At what biaxial strain in the (010) plane does ZrTiSi4 (F222) have an in-plane stress of 5.5 GPa, within 0.6 GPa? This is determined by calculation, using PET-OMat-S in UPET. Runs are limited to -1.6, -0.8, +0.8 and +1.6 %, and no intermediate settings are available.

A first calculation at −1.6 % yields −6.0 GPa. With the current result too low, the search moves to −0.8 %, because more stretching needs more tensile stress. The new value is −2.9 GPa. Drawing a straight line through the two most recent results puts the target near +1.37 %. At +1.6 %, the closest available setting, the result is 5.2 GPa. The value falls within tolerance, which concludes the search after three runs.